We sought, among 12 crystals that contain tantalum, a crystal with a Young's modulus of 432 GPa, within 10 GPa. The Young's modulus was calculated for one candidate at a time with PET-OMat-S in UPET. The following table lists, for each candidate, the formation energy established in earlier calculations.

```
candidate           formation energy (eV/atom)
TaNbAl10 (P312)                        −0.1951
Ta3Co3RuGe (R3)                        −0.0786
Ta2CuRu (P4/mmm)                       −0.0626
Zr3TaC4 (R-3m)                         −0.8783
HfTaSiGe (Pmn2_1)                      −0.3004
Ta2Nb2SbAs4P3 (Cm)                     −0.4556
Ta3VWC5 (R3m)                          −0.4216
ZrTa6C7 (R-3m)                         −0.6947
TaWS8 (P422)                           −0.3534
Hf2TaNbWC5 (Cm)                        −0.6348
TaVCN (P3m1)                           −0.7262
TaMn6PtN2 (P4/mmm)                     −0.3114
```

Earlier results for crystals that contain tantalum show that those with a higher formation energy mostly have a lower Young's modulus, and this trend was used to guide the choice of candidates.

We began with Ta2CuRu, obtaining a Young's modulus of 93 GPa. Since the result is too low, a candidate with a lower formation energy was selected, namely Hf2TaNbWC5 (−0.6348 eV/atom), which gives 435 GPa. The search thus ends with this crystal, whose value agrees with the target of 432 GPa within the tolerance.